**Search over share of Sc replaced by Y for a chosen density of ScAlInN3 (P3m1)**

The aim was to find the share of Sc replaced by Y at which the density of ScAlInN3 (P3m1) reached 6.36 g/cm³, within 0.02 g/cm³. Calculations with r2SCAN in the unnamed code were used. Runs were possible only at 0, 25, 50, 75 and 100 %.

The search started at 25 %, which gave 6.01 g/cm³.

The value was below the target. With a single run the direction was unknown, so a second run followed at 50 %, giving 6.12 g/cm³.

The value approached the target without reaching it, so 75 % was tried next. It returned 6.25 g/cm³.

From a straight line through the last two points, the target lay at about 96 %. A run at the nearest available setting, 100 %, returned 6.37 g/cm³.

As this lay within the tolerance, the search stopped here, having used four runs.